For CsI (rock salt), we want to find the biaxial strain in the (001) plane at which the in-plane stress comes to 0.58 GPa, within 0.08 GPa. We answer this with calculations using PBEsol in VASP 6.6.1. It helps to know from the start that runs are possible only at -3, -1.5, +1.5 and +3 % and at no setting in between.

As a starting point we choose +1.5 %, and the calculation gives 0.36 GPa. Let us use what we know from physics. The current value is too low, and more stretching needs more tensile stress. That points us toward +3 %, and the calculation gives 0.63 GPa. That result lies within the tolerance, and we can stop here. The search took two runs.